**The net spin moment per atom of crystals of space group P6_3/mmc: locating a crystal with a wanted value**

The task is to find which of 14 crystals of space group P6_3/mmc has a net spin moment per atom of 0.56 μB, within 0.05 μB. For this, the net spin moment per atom of one candidate after another is calculated with PBE+U, using VASP.

For each candidate, the volume per atom has been calculated before. The values are as follows.

```
candidate    volume per atom (Å³)
Cr2Cd4O7                    14.37
EuVGe3                      19.55
Ba3V2FeO9                   13.61
Sr3VRu2O9                   12.48
CrGaHg4O7                   14.82
Ca2EuAl3Si3                 22.81
InCd2FeO5                   14.32
ScMn4AlO7                   12.71
GdAl3B3                     14.99
GdCrGe3                     18.42
Rb3Co2F9                    16.94
Mg4ScCrO7                   11.97
Ba3Ni2WO9                   13.64
BaSrCr2O6                   12.85
```

Among crystals of space group P6_3/mmc, a larger volume per atom has mostly been found together with a larger net spin moment per atom in earlier results. The search is guided by this rule.

1. To begin with, the net spin moment per atom of ScMn4AlO7 is calculated. It is 0.00 μB.
2. The result lies below the target. For this reason Rb3Co2F9 is taken next, as its volume per atom is larger (16.94 Å³). A value of 0.57 μB is obtained.

This result lies within the tolerance, and the search among the crystals is stopped here after two runs.